Sought: a crystal, out of 8 crystals of space group Pnma, whose effective hole mass is within 0.070 mₑ of 0.766 mₑ. Method: PBE. Program: SIESTA 5.4.2. One candidate per run. Earlier calculations give the following values of the minimum direct gap for the candidates.

```
candidate  minimum direct gap (eV)
BaF2                          7.01
PbF2                          4.51
FeHO2                         0.57
Sc2PbS4                       1.72
Sc2PbSe4                      1.36
SrF2                          7.06
Sc2PbTe4                      0.74
PbAs2S4                       0.89
```

In earlier results for crystals of space group Pnma, minimum direct gap and effective hole mass mostly rise together, with a larger minimum direct gap corresponding to a larger effective hole mass. Candidates are chosen accordingly. Starting with SrF2 gives 2.268 mₑ. Since the result exceeds the target, the search turns to Sc2PbS4, whose minimum direct gap is smaller, at 1.72 eV. Its result is 0.722 mₑ. This is within the tolerance of the target, so this crystal is the one sought.